We next determine the share of Te replaced by S that gives HgTe (zinc blende) a Debye temperature of 172.2 K, within 5.0 K, through a series of Stillinger-Weber calculations in LAMMPS. Runs are available at 0, 25, 50, 75 and 100 % and at no other settings.

Our first calculation was done at 0 %. It yields 138.3 K. Because the first run was already at a limit of the range and came out too low, the remaining choices all fall on one side. 50 % was next in line and produced 156.3 K. Following a straight line through the two most recent runs, we expect the target around 94 %. At 100 %, the nearest available setting, we obtain 202.6 K. A straight line through the last two runs reaches the target at about 67 %. The nearest available setting is 75 %, which gives 180.9 K. We could not find a setting within the tolerance of the target. The neighbouring settings 50 % and 75 % give results on either side of 172.2 K, and 75 % is the closer one at 180.9 K. A linear estimate between them reaches the target near 66 %.